# Looking among crystals of space group P-3m1 that contain germanium for a given maximum zone-centre phonon frequency without LO shift

Target: a maximum zone-centre phonon frequency without LO shift of 265.98 cm⁻¹ (tolerance 10.00 cm⁻¹) among 12 crystals of space group P-3m1 that contain germanium. I run PBEsol in VASP on one candidate after another. I already have the mean atomic mass for each of them:

```
candidate	mean atomic mass (u)
Pt2Ge3	121.61
Mg2GeO4	26.46
Si3Ge	39.22
Cs2PtGe2	121.23
ZnNiGe2	67.33
Ge3SeS2	60.16
Ni2Ge3	67.06
Si2Ge	42.93
AlCo2Ge2	58.02
CuAuGe2	101.44
Rb2PtGe2	102.26
Ge3Sn	84.15
```

In earlier results for crystals of space group P-3m1 that contain germanium, mean atomic masses and maximum zone-centre phonon frequencies without LO shift mostly move in opposite directions, a higher mean atomic mass with a lower maximum zone-centre phonon frequency without LO shift. That guides which candidate I try.

1. First candidate: AlCo2Ge2. Its maximum zone-centre phonon frequency without LO shift comes out as 360.31 cm⁻¹.
2. Above target, so I go to Ge3Sn, with a higher mean atomic mass of 84.15 u, and get 274.46 cm⁻¹.

This is the crystal sought. Search finished after two runs.